Which of 10 crystals that contain molybdenum has a Young's modulus of 230.2 GPa, within 9.0 GPa? The Young's modulus is calculated for one candidate at a time with MACE-MPA-0 in MACE. The formation energies of the candidates come from earlier calculations. They are as follows.

```
candidate           formation energy (eV/atom)
TiRu2Mo (P4/mmm)                         −0.29
TiCo3Ir3Mo (P-4m2)                       −0.32
NbMoN2 (Pmm2)                            −0.68
TiCo4Mo (F-43m)                          −0.11
Ta2MoSi6 (C222)                          −0.48
W2MoSi6 (C222)                           −0.35
Ta5MoC6 (Cmmm)                           −0.53
TaCo3Ir3Mo (Pm)                          −0.30
TiCo6Mo (P-6m2)                          −0.14
HfW3Mo2N6 (P-3m1)                        −0.43
```

For crystals that contain molybdenum, the Young's modulus mostly falls as the formation energy rises. Earlier results show this. The choice of the next candidate follows it.

1. NbMoN2 is calculated first. It gives 409.7 GPa.
2. This is too high. A crystal with a higher formation energy is next: HfW3Mo2N6, with −0.43 eV/atom. It gives 470.1 GPa.
3. The run for HfW3Mo2N6 went the wrong way. The formation energy evidently does not settle the outcome by itself. Since the result exceeds the target, the next candidate should have a higher formation energy. This is TiCo6Mo (−0.14 eV/atom), which gives 234.7 GPa.

The search ends with this crystal, after three runs. Its result is within the tolerance.